### Finding a crystal with a chosen lattice parameter a among crystals of space group Pm-3m that contain chlorine

The question is which of 10 crystals of space group Pm-3m that contain chlorine has a lattice parameter a of 6.8416 Å, to within 0.0500 Å. To answer it, we calculate the lattice parameter a candidate by candidate, using PET-MAD-S 1.6 in UPET 0.3.1. The mean atomic mass is already known for every candidate. Here it is:

\begin{tabular}{lr}
\hline
candidate & mean atomic mass (u) \\
\hline
Ca3PCl3 & 36.79 \\
Ca3SbCl3 & 49.76 \\
Cs3KCl4 & 72.45 \\
Ag4Br3Cl & 88.33 \\
Na4Br3Cl & 45.89 \\
Li4Br3Cl & 37.87 \\
K4Br3Cl & 53.94 \\
Na3ClO & 24.08 \\
Ca3AsCl3 & 43.07 \\
Cu4Br3Cl & 66.17 \\
\hline
\end{tabular}

To choose well, we use what earlier results show for crystals of space group Pm-3m that contain chlorine, namely that a higher mean atomic mass mostly comes with a larger lattice parameter a. For Ca3AsCl3, the first one we try, the lattice parameter a is 5.7487 Å. We are below the target, which points to a higher mean atomic mass. The next candidate is Cs3KCl4, with a mean atomic mass of 72.45 u, and it gives 6.8662 Å. This crystal matches the target of 6.8416 Å, so we are done after two runs.